This workflow searches for the biaxial strain in the (001) plane that brings the effective hole mass of CdGe2SnO7 (C2) to 2.31 mₑ (tolerance 0.01 mₑ). Each run is an r2SCAN+rVV10 calculation in VASP 6.6.1. Only the settings -2.4, -1.6, -0.8 and 0 % are available for runs in this workflow.

Starting at 0 % gives a value of 2.33 mₑ.

The first run used a setting at the end of the available range, and its result was too high. Only settings on one side therefore remain, and the next to try is -0.8 %, which gives 2.28 mₑ.

No setting meets the tolerance. The target of 2.31 mₑ lies between the results for the neighbouring settings -0.8 % and 0 %, but neither is close enough. The nearer is 0 %, at 2.33 mₑ. A straight line between the two results reaches the target at about -0.32 %.